### CsCdF3 (cubic perovskite): density as a function of biaxial strain in the (111) plane

Which biaxial strain in the (111) plane gives CsCdF3 (cubic perovskite) a density of 5.24 g/cm³? The tolerance is 0.01 g/cm³. Runs with PBE in VASP 6.6.1 settle this. The permitted settings are 0, +1, +2 and +3 %. Runs at other settings are not possible.

Starting at +3 % gives a value of 5.13 g/cm³. The value so far is too low. It is known that stretching a crystal usually lowers its density. The next setting is chosen on the side this points to. That setting is +2 %. It gives 5.18 g/cm³.

The last two runs define a straight line. It meets the target at about +0.8 %. At +1 %, the nearest setting, the value is 5.24 g/cm³. The tolerance is met. The search is complete after three runs.